Sought: the biaxial strain in the (100) plane at which the in-plane stress of Sr3Ni2O5 (Immm) reaches -6.926 GPa, within 0.600 GPa. This is answered by calculations with PBE in Quantum ESPRESSO. Runs are restricted to the settings -2.4, -1.2, +1.2 and +2.4 %.

At -1.2 %, the first result is -3.233 GPa.

So far the result is too high. It is known that more stretching needs more tensile stress. The next setting was therefore -2.4 %, which gave -6.864 GPa. The target of -6.926 GPa is met within the tolerance. The search is complete after two runs.